To find out which pressure gives Cd4Te2SeS (Pm) a lattice parameter c of 7.54 Å, within 0.01 Å, we carry out a series of Stillinger-Weber calculations in LAMMPS 22 Jul 2025. Calculations are available only at the following settings: 0, 1, 2 and 4 GPa.

Starting at 0 GPa, the result is 7.59 Å. With the result too high, we can rely on a simple physical fact: pressure usually shortens the lattice parameters. The setting that this suggests next is 1 GPa, and it gives 7.54 Å. This is within the tolerance, so the search ends here after two runs.